The biaxial strain in the (100) plane giving a volume per atom of 20.67 Å³ ± 0.06 Å³ for Si5Ge3 (Amm2) is sought. Runs are made with PBEsol in the unnamed plane-wave code. Calculations can be carried out at -2, -1, 0, +1 and +2 % and at no other settings.

The search begins at +2 %, which gives 21.60 Å³. Result so far: too high. It is known that stretching a crystal usually gives it more volume. Accordingly, 0 % was run next and gave 20.95 Å³. By a straight line through the two latest results, the target lies at about -0.9 %. The run at -1 %, nearest to it, gives 20.64 Å³. Result accepted: -1 % gives 20.64 Å³, after three runs in all.

All runs are collected below in the order performed.

| strain (%) | volume per atom (Å³) |
|---|---|
| 2 | 21.60 |
| 0 | 20.95 |
| -1 | 20.64 |